The search covers 15 crystals of space group P3m1. The goal is a mean nearest-neighbour distance of 2.06 Å, within 0.03 Å. One by one, candidates get a PET-MAD-S 1.6 calculation in UPET 0.3.1.

Here are the candidates with their mean atomic mass, which is already known.

```
candidate    mean atomic mass (u)
Mg3HgTe3S                    86.0
MgHgTeSe                    107.9
CaGaSiH                      34.7
AlIn2Sb3                    103.7
Ga2InSb2As                   95.5
Al4SbAs3                     56.8
MgGeAs2                      61.7
SiSnPb4                     162.6
AlGa7Sb4As4                  81.4
In3SbAsP                     95.4
MgCdS2                       50.2
WMoSiB                       79.7
Ga2SbAsN2                    60.7
HgPb2SeS2                   126.3
Mg3SeS2                      36.0
```

Earlier results for crystals of space group P3m1 show a pattern. Those with a higher mean atomic mass mostly have a larger mean nearest-neighbour distance. This guides the choice of the next candidate.

For WMoSiB, the first candidate, the mean nearest-neighbour distance is 2.33 Å.

To bring the value down, we need a lower mean atomic mass. Mg3SeS2 has 36.0 u and gives 2.47 Å.

This goes the wrong way. Mg3SeS2 did not follow the trend, which shows that the mean atomic mass alone does not decide. We continue. To bring the value down, we need a lower mean atomic mass. CaGaSiH has 34.7 u and gives 2.07 Å.

That is close enough to 2.06 Å. The search among the crystals ends here.